# Finding the pressure that gives In4Sb3As (P-4m2) the wanted mean nearest-neighbour distance

Question: at which pressure does In4Sb3As (P-4m2) reach a mean nearest-neighbour distance of 2.743 Å, to within 0.003 Å? The answer comes from PET-OMAD-S calculations run in UPET 0.3.1. We only have calculations at 0, 1, 2 and 3 GPa, so those are the settings to choose from.

A first calculation at 0 GPa comes out at 2.762 Å. The value so far is too high. Since pressure usually brings the atoms closer together, the next setting to try is 2 GPa, which gives 2.723 Å. Going by a straight line through the last two runs, the target should be at about 1.0 GPa. Running at the nearest setting, 1 GPa, gives 2.741 Å. That is within the tolerance, so the search stops here.

The table below lists every run from the text above, from first to last.

```
pressure (GPa)	mean nearest-neighbour distance (Å)
0	2.762
2	2.723
1	2.741
```